**Crystals of three elements screened for a given density**

It is to be determined which of 15 crystals of three elements reaches a density of 8.8 g/cm³, with a tolerance of 0.3 g/cm³. The calculations are run one candidate at a time in VASP 6.6.1, with rev-vdW-DF2. For each candidate, the mean atomic mass is known beforehand. These values are listed here.

```
candidate          mean atomic mass (u)
Zr2Se3S (P-3m1)                      75
B2AsN (C2)                           28
TaSi2C3 (Imm2)                       46
Fe3CoTe4 (P-4m2)                     92
MgSnS2 (P4mm)                        52
WMo6C7 (P-6m2)                       60
Ge2Sb2Te5 (P-3m1)                   114
HfSnS4 (P2/m)                        71
GaBP2 (Aem2)                         36
Hf2GaC (P6_3/mmc)                   110
ReTeS (Pm)                          115
ZrTe2S (P2_1/m)                      95
NbWS4 (P-6m2)                        67
Hf2Si3C5 (R3m)                       50
TiSn3S8 (Pm)                         55
```

Earlier results for crystals of three elements show that those with a higher mean atomic mass mostly have a higher density. This was used to guide the choice of candidates.

1. The first candidate is MgSnS2, for which 3.5 g/cm³ is obtained.
2. With the result below the target, ReTeS is calculated next, as its mean atomic mass of 115 u is higher. This yields 8.9 g/cm³.

The search is complete at this point. The crystal sought is this one, found after two runs.